The minimum direct gap of Ga2O3 (C2/m) is to be brought to 2.35 eV, within 0.02 eV, by choosing the biaxial strain in the (001) plane. PBEsol calculations in VASP are used. Runs can be made at -1.6, -0.8, 0, +0.8 and +1.6 % only.

The first run, at −1.6 %, gives 2.43 eV. A result that is too high at an extreme setting leaves settings on one side only. The search therefore continued with 0 %. This run gave 2.23 eV. By a linear estimate, the target lies at about −0.96 %. The run is made at −0.8 %, the nearest possible setting. It yields 2.34 eV. This is close enough to the target. The search took three runs in all.